**Share of In replaced by Ga required for a target lattice parameter c in In2SbP (P-4m2)**

The target is a lattice parameter c of 6.12 Å for In2SbP (P-4m2), within 0.02 Å, and the setting to be found is the share of In replaced by Ga. All runs use PBEsol in VASP. Runs are possible at 0, 25, 50, 75 and 100 % and at no other setting.

We start at 75 %, which gives 5.90 Å.

Since the result is too low and the direction is not known from a single run, we try 25 %. This gives 6.11 Å. This meets the tolerance, and no further runs are needed.